For ZrTiPb2O6 (Amm2), the pressure was sought at which the volume per atom equals 12.23 Å³, within 0.06 Å³. The answer was obtained from PBEsol calculations in VASP. Only 0, 5, 10 and 15 GPa are available as settings for these runs.

A value of 13.47 Å³ was obtained from the first run, at 0 GPa. Because the result so far was too high and pressure lowers the volume per atom, 5 GPa was chosen next. It gave 12.95 Å³. A linear estimate from the last two runs puts the target at about 11.9 GPa, so the nearest setting available, 10 GPa, was used next. It gave 12.57 Å³. A straight line through the last two runs reaches the target at about 14.5 GPa. The nearest available setting, 15 GPa, was run next and gave 12.24 Å³. This lies within the tolerance, and the search was stopped after four runs.

The runs referred to above are summarised in the following table, in the order in which they were performed.

```
pressure (GPa)  volume per atom (Å³)
0                              13.47
5                              12.95
10                             12.57
15                             12.24
```